Searching crystals that contain silicon for a target shear modulus

This search asks which of 11 crystals that contain silicon has a shear modulus of 68.62 GPa to within 3.00 GPa. Candidates are calculated one by one with PET-OMat-S, using UPET 0.3.1.

From earlier calculations, the candidates have the following volumes per atom.

```
candidate           structure  volume per atom (Å³)
Ni2Pd2Ir4Si5Ge3            Pm                  14.7
Ta3Si5Ge                   C2                  15.0
HfTaSi3Ge                  Cm                  16.1
ZrCo6SiGe5               P6mm                  13.1
SrSi2               CdI2 type                  23.6
Nb2CrSi6                 C222                  13.9
Co2PtSi6                P-3m1                  13.9
PtIrSi2                Pmc2_1                  14.9
LiGaSi           half-Heusler                  16.9
BaSi2                  P4_332                  25.9
TaSi2                    Fddd                  14.7
```

Among crystals that contain silicon, a larger volume per atom has in earlier results mostly gone with a lower shear modulus, and we use this to pick the next candidate.

1. We start with BaSi2, which gives 22.91 GPa.
2. We need a higher value, so we choose LiGaSi with its smaller volume per atom of 16.9 Å³. It gives 47.36 GPa.
3. Since the value is too low, we move to TaSi2, which has a smaller volume per atom (14.7 Å³). The result is 122.59 GPa.
4. A straight line through the last two results puts the target at a volume per atom of about 16.3 Å³. Of the crystals left, HfTaSi3Ge comes nearest, at 16.1 Å³, and gives 66.45 GPa.

This crystal meets the target of 68.62 GPa, so the search stops after four runs.